## The surface energy of films with (010) faces that contain selenium and the search for a target value

A surface energy of 0.253 J/m² is wanted, within 0.020 J/m². The candidates are 15 films with (010) faces that contain selenium. Each is calculated in turn, with PET-OMat-S in UPET. The mean nearest-neighbour distance of each candidate is known from earlier calculations. The values are listed below.

```
candidate         crystal structure    film  mean nearest-neighbour distance (Å)
Nb2Se3(010)                  P2_1/m   3.4 Å                                 2.52
BiSb3Te3Se3(010)                 Cm   6.3 Å                                 2.72
Ge2SnTe2Se(010)                  Cm   6.3 Å                                 2.68
Sb4Te5Se(010)                    Cm   6.3 Å                                 2.82
FeSe2(010)                     Pnnm  17.4 Å                                 2.33
Mg4Te3Se(010)                    Cm   9.0 Å                                 2.67
Sc2GeTe2Se2(010)               Imm2  11.4 Å                                 2.70
PdSe2(010)                     Pa-3   9.4 Å                                 2.47
BeCd2Se2S(010)                 Imm2  12.3 Å                                 2.35
MgCd3Se2S2(010)                  Cm   8.4 Å                                 2.51
Ge2TeSe(010)                     Cm   8.1 Å                                 2.65
In2Sb2Te5Se(010)                 Cm   8.5 Å                                 2.77
Pb5SeS4(010)                   Immm   5.9 Å                                 2.71
ZnCd2SeS2(010)                 Imm2   8.3 Å                                 2.45
Ge2Sn2Te3Se(010)                 Cm   4.3 Å                                 2.78
```

Earlier results are available for films with (010) faces that contain selenium. They show that those with a larger mean nearest-neighbour distance mostly have a lower surface energy, and the candidates are chosen accordingly. The first choice is FeSe2(010), with a result of 0.826 J/m². The value is too high. The next candidate, Sb4Te5Se(010), has a larger mean nearest-neighbour distance (2.82 Å). For it, 0.262 J/m² is obtained. The target of 0.253 J/m² is met by this crystal. The search stops here.